## Searching crystals of space group Pm-3m for a target volume per atom

We look for a volume per atom of 22.2 Å³, within 0.7 Å³, among 11 crystals of space group Pm-3m. Each candidate is calculated in turn with PET-MAD-S 1.6+D3(BJ) in UPET. The table below gives the known mean atomic mass of each candidate.

| candidate | mean atomic mass (u) |
|---|---|
| RbNa3H4 | 19.81 |
| Rb3NaH4 | 35.43 |
| Ba3CaH8 | 38.34 |
| Rb8Se3S | 79.39 |
| Ba3CaF8 | 50.34 |
| Ba3CaCl8 | 61.31 |
| Na3LiH4 | 9.99 |
| Ca3NCl3 | 34.37 |
| NaLi3Cl4 | 23.20 |
| Ba3CaBr8 | 90.94 |
| Na8SeS3 | 29.92 |

The choice is guided by a trend seen earlier for crystals of space group Pm-3m. Those with a higher mean atomic mass mostly show a larger volume per atom. For NaLi3Cl4, the first candidate, the result is 17.8 Å³. The value falls short, so the next choice is Rb3NaH4, with a higher mean atomic mass of 35.43 u. It comes out at 23.4 Å³. A straight line through the last two results puts the target at a mean atomic mass of about 32.81 u. Of the crystals left, Ca3NCl3 comes nearest, at 34.37 u, and gives 21.8 Å³. This crystal is the one that was looked for, so the search stops here.